# A crystal among crystals of two elements with the target shear modulus

To find which of 13 crystals of two elements has a shear modulus within 6.00 GPa of 28.68 GPa, I calculated the candidates in turn with PW91, using VASP. I already had the volume per atom of every candidate from previous calculations, listed below.

```
candidate           volume per atom (Å³)
Nb3W (P4/mmm)                      17.66
SiC (zinc blende)                  10.51
SiGe (wurtzite)                    22.10
CuCl (zinc blende)                 19.90
HfRu (CsCl type)                   17.09
FeRu (CsCl type)                   12.89
NaBi (P4/mmm)                      29.20
MgAu (CsCl type)                   18.07
GaAs (wurtzite)                    23.69
Ni3Ge (Cu3Au type)                 11.49
ScN (rock salt)                    11.51
ScTe (NiAs type)                   25.79
CdS (zinc blende)                  26.06
```

The choice was guided by earlier results on crystals of two elements: those with a larger volume per atom mostly have a lower shear modulus. The first crystal I calculated was Ni3Ge, which gave 82.64 GPa. That was too high. I tried Nb3W next, with a volume per atom of 17.66 Å³, which is larger, and found 38.81 GPa. Following a straight line through the last two results, the target lies at a volume per atom of about 19.09 Å³. The nearest crystal left is CuCl (19.90 Å³), and its result was 10.52 GPa. A straight line through the last two results puts the target at a volume per atom of about 18.46 Å³. Of the crystals left, MgAu comes nearest (18.07 Å³), and it gave 29.64 GPa. So this one fits, and I did not need to look further.